Aim: find which of 10 crystals that contain strontium reaches an elastic constant C13 of 22 GPa, give or take 3 GPa. Method WC, program SIESTA 5.4.2, one crystal at a time.

I collect the mean nearest-neighbour distance of each candidate from earlier calculations in the table below.

```
candidate   structure  mean nearest-neighbour distance (Å)
SrO         NiAs type                               2.5479
Sr2NbPbO6      P4/mmm                               2.2144
SrCaPBr        P4/mmm                               2.9326
Sr3ZrTi2O9      P-3m1                               2.1206
SrSi2       CdI2 type                               2.6643
Sr2TiO4        I4/mmm                               2.1021
SrSb2O6         P-31m                               2.0941
SrCaPI         P4/mmm                               3.0621
SrLi4N2      I4_1/amd                               2.0809
SrCaPCl        P4/mmm                               2.8581
```

Among crystals that contain strontium, a larger mean nearest-neighbour distance has mostly gone with a lower elastic constant C13 in earlier results, so I let the mean nearest-neighbour distance guide my choice.

For Sr2NbPbO6, the first candidate, the elastic constant C13 is 49 GPa. The result is too high. Next is SrSi2, with a mean nearest-neighbour distance of 2.6643 Å, which is larger. It gives 32 GPa. Taking the last two results as a straight line, the target lies at a mean nearest-neighbour distance near 2.9289 Å, so I calculate SrCaPBr (2.9326 Å) next: 11 GPa. Drawing a straight line through the last two points, I expect the target near a mean nearest-neighbour distance of 2.7921 Å. I take SrCaPCl (2.8581 Å) and get 11 GPa. No match found. I made four runs in total. The data so far and the search rule suggest the crystal should have a mean nearest-neighbour distance from 2.6643 Å to 2.8581 Å, but every candidate left untried falls outside that range. The closest was SrSi2 (32 GPa).